Screening crystals of three elements for a target effective electron mass

To find which of 17 crystals of three elements had an effective electron mass of 0.371 mₑ (tolerance 0.030 mₑ), I calculated the effective electron mass candidate by candidate using VASP 6.6.1 with r2SCAN.

The minimum direct gap of each candidate was already known from earlier calculations:

| candidate | minimum direct gap (eV) |
|---|---|
| B3AsP2 (I-4m2) | 1.27 |
| Sr2PbO4 (I4/mmm) | 2.22 |
| CdHgS2 (R3m) | 0.50 |
| Sc5In3N8 (P3m1) | 1.25 |
| TaIrO4 (P2_1/c) | 1.07 |
| RbZnF3 (cubic perovskite) | 6.17 |
| LiBO2 (P2_1/c) | 6.35 |
| Mg3Zn3As4 (P-42m) | 0.39 |
| TlCu7O4 (C2/m) | 0.82 |
| Zn5HgTe6 (Pm) | 1.19 |
| Li4HgP2 (R-3m) | 1.79 |
| Si3C2O10 (C2) | 6.92 |
| SrPbO3 (P6_3mc) | 1.82 |
| VBO4 (I-4) | 3.27 |
| TlAgTe (P4/nmm) | 1.25 |
| RbAu3S2 (C2/m) | 1.74 |
| GeSeS (I2_12_12_1) | 2.31 |

I relied on a trend seen in earlier results for crystals of three elements: a larger minimum direct gap mostly came with a larger effective electron mass.

1. I started with Zn5HgTe6, which gave 0.092 mₑ.
2. The result was below the target, so the next candidate needed a larger minimum direct gap. I chose Sr2PbO4 (2.22 eV), which gave 0.414 mₑ.
3. Since the value was too high, I went for Li4HgP2, with a smaller minimum direct gap of 1.79 eV. It came out at 0.494 mₑ.
4. The step to Li4HgP2 led away from the target, against expectation, so the minimum direct gap did not tell the whole story. The search continued. Since the value was too high, I went for Sc5In3N8, with a smaller minimum direct gap of 1.25 eV. It came out at 0.222 mₑ.
5. From a linear estimate based on the last two results, the target corresponded to a minimum direct gap of roughly 1.55 eV. The closest remaining candidate was RbAu3S2, at 1.74 eV, which gave 0.369 mₑ.

Since that was close enough to 0.371 mₑ, this crystal was the one sought.